## Searching crystals that contain vanadium for a wanted c-axis product of resistivity and mean free path

Which of 11 crystals that contain vanadium has a c-axis product of resistivity and mean free path of 13.928 ×10⁻¹⁶ Ω m², within 0.700 ×10⁻¹⁶ Ω m²? To answer this, we run PBEsol calculations in VASP 6.6.1, one candidate at a time. Each candidate's Fermi velocity is known from earlier calculations. The values are as follows.

```
candidate        mean Fermi velocity (×10⁵ m/s)
VWN (R3m)                                   3.4
VPd3 (I4/mmm)                               2.9
VMoC (P3m1)                                 4.7
NbVCO (P3m1)                                3.0
TaVW2 (P4/mmm)                              5.9
TiVSi2 (R-3m)                               2.8
TiVCN (R3m)                                 4.4
VFe (CsCl type)                             2.8
HfVN2 (R3m)                                 2.6
NbVN2 (P3m1)                                2.7
TaVC (P3m1)                                 2.6
```

Earlier results show a trend for crystals that contain vanadium. When their Fermi velocity is higher, their c-axis product of resistivity and mean free path is mostly smaller, so I let this guide the choice. For the first candidate, HfVN2, we obtain 16.152 ×10⁻¹⁶ Ω m². Since the last value is too high, the next candidate is VPd3, with a higher Fermi velocity of 2.9 ×10⁵ m/s. We obtain 13.868 ×10⁻¹⁶ Ω m². This matches 13.928 ×10⁻¹⁶ Ω m² within the tolerance, so the search ends here after two runs.